Determination of the strain along [110] under uniaxial stress at which RuO2 (rutile) attains a target mean nearest-neighbour distance

The strain along [110] under uniaxial stress at which the mean nearest-neighbour distance of RuO2 (rutile) reaches 1.931 Å, within 0.001 Å, was sought by calculations at the r2SCAN level with the unnamed code. For this search, computations are limited to the settings -0.5, 0, +0.5 and +1 %.

Initially, +1 % was used, and 1.941 Å was obtained.

So far the result is too high. It is known that stretching a crystal usually moves its atoms apart. Accordingly, 0 % is chosen as the next setting, and 1.934 Å is obtained.

According to a straight line through the last two runs, the target lies at about −0.43 %. The closest setting available, −0.5 %, gave 1.931 Å.

The tolerance is met, and the search is concluded with three runs in total.